## Finding a target mean nearest-neighbour distance for TiAlIrRu (P4mm) by varying the pressure

Using LDA in Quantum ESPRESSO 7.5, we calculate the mean nearest-neighbour distance of TiAlIrRu (P4mm) at several settings of the pressure, looking for the one that gives 2.569 Å within 0.001 Å. Runs are available at 0, 3, 6 and 9 GPa and at no other settings.

We start at 0 GPa and get 2.579 Å. It helps to recall that pressure usually brings the atoms closer together. With the value too high, this points us toward 3 GPa, which gives 2.569 Å. That is within the tolerance, and no further runs are needed.